**Search among crystals that contain lead for a given band gap**

Target: band gap of 0.42 eV, within 0.07 eV, among 14 crystals that contain lead. Method AM05, program ABINIT 10.8.3, one candidate per run. The calculations used structures previously relaxed with PBE.

The candidates are listed with their known mean atomic masses:

```
candidate         structure  mean atomic mass (u)
ZnPb2Te2S              P3m1                   128
Cs2HgPbF6            P4/mmm                    79
PbAs2O6               P-31m                    50
Pb6Se5S                C2/m                   139
CsPbF3     cubic perovskite                    79
HfTiPb2O6            P4/mmm                    74
Mo6PbS8                 R-3                    69
ZrTiPb2O6            P4/mmm                    65
Pb2SeS               P4/mmm                   131
Pb2SeS                  R3m                   131
PbTiO3     cubic perovskite                    61
CaTi2PbO6            P4/mmm                    44
PbSbAsO6               P312                    56
PbSb2O6               P-31m                    61
```

Previous results show that, for crystals that contain lead, the mean atomic masses and band gaps mostly move in opposite directions: a higher mean atomic mass goes with a smaller band gap. The choice was made accordingly. The first candidate is HfTiPb2O6. Its band gap comes out as 1.70 eV. Since the result is too high, ZnPb2Te2S follows, its mean atomic mass being higher at 128 u. It gives 0.94 eV. This is too high, so a crystal with a higher mean atomic mass is taken next: Pb6Se5S, with 139 u. It gives 0.42 eV. This result meets the target of 0.42 eV, so the crystal sought has been found, after three runs.